Using PBEsol in CP2K, we search for the share of S replaced by O that gives KYS2 (R-3m) a lattice parameter a of 3.71 Å, within 0.03 Å. The choice is limited to 0, 25, 50, 75 and 100 %, because runs were possible only at these settings.

The search begins at 0 %, and the result there is 4.00 Å.

With the first run at the limit of the range and its value too high, only the settings on the far side were left to try. 50 % came next and gave 3.72 Å.

This meets the target within the tolerance, which ended the search.